### Identifying a candidate with the required work function among films with (0001) faces

The aim is to find which of 15 films with (0001) faces has a work function of 4.260 eV, to within 0.060 eV. The work function is calculated for one candidate at a time with PBEsol in VASP.

The mean nearest-neighbour distance of each candidate is known from earlier calculations and is listed below.

| candidate | crystal structure | film | mean nearest-neighbour distance (Å) |
|---|---|---|---|
| La(0001) | – | 15 Å, La at the surface | 3.605 |
| Mg2Au3(0001) | P-3m1 | 5.6 Å | 2.667 |
| Pb(0001) | hcp | 14.6 Å | 3.416 |
| CoNi2(0001) | – | 12 Å, Co at the surface | 2.422 |
| Ru(0001) | hcp | 4.2 Å | 2.512 |
| Mg(0001) | R-3m | 13.0 Å | 3.166 |
| Ni(0001) | hcp | 4.0 Å | 2.405 |
| HfCu2P2(0001) | P-3m1 | 18.2 Å | 2.324 |
| IrRu2(0001) | – | 13 Å, Ru at the surface | 2.638 |
| SnBi(0001) | – | 8 Å, Sn at the surface | 2.957 |
| Ru3Mo(0001) | P6_3/mmc | 8.6 Å | 2.545 |
| Pd(0001) | P6_3/mmc | 6.8 Å | 2.733 |
| Ni3Sn(0001) | P6_3/mmc | 4.2 Å | 2.470 |
| AgAu2(0001) | CdI2 type | 21.1 Å | 2.863 |
| Mg3Ag3Au2(0001) | – | 9 Å, Mg at the surface | 2.844 |

In earlier work on films with (0001) faces, those with a larger mean nearest-neighbour distance were mostly found to have a smaller work function. Candidates are picked with this in mind. The search starts with Pd(0001), which gives 5.367 eV. This is too high, so a crystal with a larger mean nearest-neighbour distance comes next: Pb(0001), whose mean nearest-neighbour distance is 3.416 Å. It gives 3.837 eV. Linear estimate from the last two results: mean nearest-neighbour distance about 3.227 Å. Closest remaining candidate: Mg(0001), at 3.166 Å. Result: 3.770 eV. With Mg(0001) the value drifted away from the target instead of approaching it. This indicates that the mean nearest-neighbour distance is not the whole story, and the search continues. With the value below the target, a candidate with a smaller mean nearest-neighbour distance is needed, and AgAu2(0001) (2.863 Å) gives 5.098 eV. A straight line through the two most recent results gives an estimated mean nearest-neighbour distance of 3.054 Å for the target. SnBi(0001), whose mean nearest-neighbour distance of 2.957 Å is the nearest available, gives 4.311 eV. This crystal is therefore the one being looked for.